The density of SiO2 (P3_121) depends on the biaxial strain in the (0001) plane. We seek the setting that gives 2.612 g/cm³, within 0.008 g/cm³, using calculations with PBE+D3 in CP2K. The admissible settings for a run are 0, +1.2, +2.4 and +3.6 %. No other values can be treated.

At 0 %, the initial run gives 2.662 g/cm³. Because stretching a crystal usually lowers its density, a result that is too high tells us on which side of the current setting to look. The next run uses +1.2 % and yields 2.610 g/cm³. This value is close enough to 2.612 g/cm³, and the search is complete after two runs.